**Selecting from crystals of space group P4/nmm by elastic constant C13**

The aim is to find, among 15 crystals of space group P4/nmm, a crystal whose elastic constant C13 is 132.85 GPa to within 7.00 GPa. The elastic constant C13 was computed with SevenNet-0 in SevenNet 0.13.0, one candidate at a time. For each candidate, the mean nearest-neighbour distance is already known from earlier calculations, as listed below.

```
candidate   mean nearest-neighbour distance (Å)
LaMnAs                                    2.734
ThSbSe                                    3.025
LuHS                                      2.434
NbWC                                      2.117
ZrHfN2                                    2.247
SrAgSCl                                   2.810
InAuBi                                    2.962
LaCrPO                                    2.426
YScN2                                     2.267
NiPd2RuGe2                                2.431
CoNiPt                                    2.514
ZrMoN2                                    2.142
TaNbN                                     2.264
WO3                                       1.887
TaPd                                      2.721
```

For crystals of space group P4/nmm, earlier results indicate that the elastic constant C13 is mostly lower where the mean nearest-neighbour distance is larger. The choice of candidates follows this trend.

The first candidate is LaMnAs, whose elastic constant C13 comes out as 37.86 GPa. This is below the target, so we turned to YScN2, whose mean nearest-neighbour distance of 2.267 Å is smaller. Its result is 108.89 GPa. From the last two results, a straight line suggests a mean nearest-neighbour distance of about 2.109 Å. The nearest candidate still available is NbWC, with 2.117 Å, and its result is 214.64 GPa. The linear estimate based on the last two results is a mean nearest-neighbour distance of about 2.233 Å. We therefore calculated ZrHfN2, whose mean nearest-neighbour distance of 2.247 Å is the closest among those left, and obtained 195.82 GPa. Too high a value calls for a larger mean nearest-neighbour distance. The next candidate is TaNbN, at 2.264 Å, and it gives 159.61 GPa. The search did not yield a suitable crystal for the target of 132.85 GPa. Based on the values obtained and the rule used to choose candidates, such a crystal should have a mean nearest-neighbour distance between 2.264 Å and 2.267 Å. There is no untried candidate in this range. The nearest value was that of YScN2, 108.89 GPa.